Which biaxial strain in the (001) plane gives ScNbO4 (P2/c) a volume per atom of 11.38 Å³? A deviation of up to 0.03 Å³ is accepted. The volume per atom is calculated with PET-OMAD-S in UPET 0.3.1. The choice of setting is limited to -2, -1, 0, +1 and +2 %.

The first run, at 0 %, gives 11.51 Å³.

So far the result is too high. We know that stretching a crystal usually gives it more volume. That points to -1 %, which gives 11.38 Å³. That is within the tolerance, so no further run is needed. Total: two runs.